# Finding the biaxial strain in the (001) plane that gives ZrHfMo2Si2 (Pmc2_1) a chosen strain normal to the plane

At which biaxial strain in the (001) plane does the strain normal to the plane of ZrHfMo2Si2 (Pmc2_1) reach 0.67 %, within 0.10 %? This section answers the question with r2SCAN calculations in VASP. The set of allowed settings is limited to -1.6, -0.8, +0.8 and +1.6 %.

A first calculation at −1.6 % yields 1.34 %. To correct a value that is too high, we use the fact that a crystal that is stretched in a plane usually gets thinner across it. This leads to +0.8 %, and the run gives −0.64 %. A straight line through the last two runs reaches the target at about −0.79 %. The nearest available setting is −0.8 %, which gives 0.66 %. This meets the tolerance, and the search finishes.